Search over strain along [001] under uniaxial stress for a target volume per atom in VWN2 (Pmm2)

The aim here is to find the strain along [001] under uniaxial stress at which VWN2 (Pmm2) has a volume per atom of 9.384 Å³, within 0.007 Å³. The volume per atom was calculated with r2SCAN in VASP 6.6.1. Only the settings -2.4, -1.6, -0.8 and 0 % are accessible in these calculations.

At -2.4 %, the first calculation yields 9.297 Å³. Our value is too low. We know that stretching a crystal usually gives it more volume, so the next setting to try is -1.6 %, and it yields 9.342 Å³. The linear estimate based on the last two runs is about -0.85 %. At -0.8 %, the nearest setting available, the result is 9.388 Å³. This is within the tolerance, so the search is complete.